Setting the minimum direct gap of GaIn3Te4 (single layer) by varying the strain along a shortest lattice vector under uniaxial stress

The aim is the strain along a shortest lattice vector under uniaxial stress at which GaIn3Te4 (single layer) has a minimum direct gap of 1.38 eV, to within 0.01 eV. Calculations use LDA in GPAW. The crystal structures were relaxed beforehand with r2SCAN. Only the settings -1.5, -0.75, 0, +0.75 and +1.5 % are available for calculation, and no values in between can be run.

A first run at +1.5 % yields 1.16 eV. The opening run, at the extreme setting, gave a value below the target. That leaves settings on a single side, and 0 % came next, with a result of 1.27 eV. Drawing a straight line through the last two results puts the target near -1.50 %. The run at -1.5 %, the nearest setting, gives 1.38 eV. That result is within the tolerance, and the search stops after three runs.